Finding the biaxial strain in the (001) plane at which GeC (zinc blende) reaches a given minimum direct gap

The question is at which biaxial strain in the (001) plane the minimum direct gap of GeC (zinc blende) reaches 4.30 eV, within 0.03 eV. I answered it with revPBE+D3(BJ) calculations in CP2K 2026.2. Settings other than -2, -1, 0, +1 and +2 % cannot be run.

I started at 0 %, which gives 4.19 eV. That is too low, and one run does not show which way to go, so the second run is at −2 %. It gives 4.41 eV. A straight line through the last two runs reaches the target at about −1.0 %. The nearest available setting is −1 %, which gives 4.30 eV. That meets the target: at −1 % the value is 4.30 eV, after three runs.